## Selecting among crystals of space group Cm by maximum zone-centre phonon frequency without LO shift

Using PBEsol in the unnamed plane-wave code, we calculate the maximum zone-centre phonon frequency without LO shift of 10 crystals of space group Cm one by one until a value of 804.65 cm⁻¹, within 30.00 cm⁻¹, is found.

Below, each candidate is listed with its known mean atomic mass.

| candidate | mean atomic mass (u) |
|---|---|
| ScZnCuSe3 | 68.5 |
| Ga3SbN4 | 48.4 |
| Ti3VO8 | 26.9 |
| Y2ScBN4 | 36.2 |
| AlInBP3 | 40.9 |
| YAlGa2O6 | 35.1 |
| In3Sn | 115.8 |
| AlGa3P2N2 | 40.8 |
| ZnCdHg4Te6 | 145.5 |
| LaScTa2O8 | 56.1 |

For crystals of space group Cm, earlier results indicate that the maximum zone-centre phonon frequency without LO shift is mostly lower where the mean atomic mass is higher. This trend guides the search. The calculation begins with AlGa3P2N2 and yields 656.44 cm⁻¹. Being below the target, the result calls for a lower mean atomic mass. The next candidate, Ti3VO8 at 26.9 u, gives 825.06 cm⁻¹. The search is thus complete after two runs, with this crystal as the result.